Goal: find the share of Ga replaced by Al that gives GaCuO2 (R-3m) a lattice parameter a of 2.82 Å, to within 0.01 Å. Method: LDA in Quantum ESPRESSO. The setting is limited to a fixed set. It can take 0, 33.3, 66.7 and 100 %, and nothing in between.

We start at 33.3 %. The result is 2.90 Å.

This is too high. One run does not show which way to go. So a second run is made at 100 %. It gives 2.82 Å.

Close enough. The search stops after two runs.